To find where the Debye temperature of InP (zinc blende) comes to 294.0 K, within 10.0 K, we vary the share of In replaced by Al and calculate each setting with PBEsol in VASP. Only the settings 0, 25, 50, 75 and 100 % are available for calculation.

We start at 100 % and obtain 535.5 K. No setting lies past the first one, and that first run gives a value that is too high. The search therefore turns to the remaining side and tries 50 %, which produces 375.6 K. Drawing a straight line through the two latest points puts the target near 24 %. At 25 %, the nearest setting we can use, the value is 330.0 K. A straight line through the last two runs reaches the target at about 5 %. The nearest available setting is 0 %, and it gives 292.8 K. That is within the tolerance, so the search stops here.

For reference, the table gathers all of these runs in the order they happened.

| share replaced (%) | elastic Debye temperature (K) |
|---|---|
| 100 | 535.5 |
| 50 | 375.6 |
| 25 | 330.0 |
| 0 | 292.8 |